Using PET-MAD-S 1.6+D3(BJ) in UPET 0.3.1, I searched for the biaxial strain in the (0001) plane at which AlN (wurtzite) has a mean nearest-neighbour distance of 1.860 Å, within 0.002 Å. Calculations are possible at -2, -1, 0, +1 and +2 % only, and at no other setting.

A first calculation at 0 % gives 1.882 Å. So far the value is too high. Since stretching a crystal usually moves its atoms apart, I moved to -1 %, which gives 1.870 Å.

A straight line through the two latest runs points to about -1.8 %. The nearest available setting is -2 %, where I obtained 1.859 Å. The result meets the target of 1.860 Å within the tolerance, so the search ends after three runs.

For reference, I give every run in the table below, in the order of calculation.

| strain (%) | mean nearest-neighbour distance (Å) |
|---|---|
| 0 | 1.882 |
| -1 | 1.870 |
| -2 | 1.859 |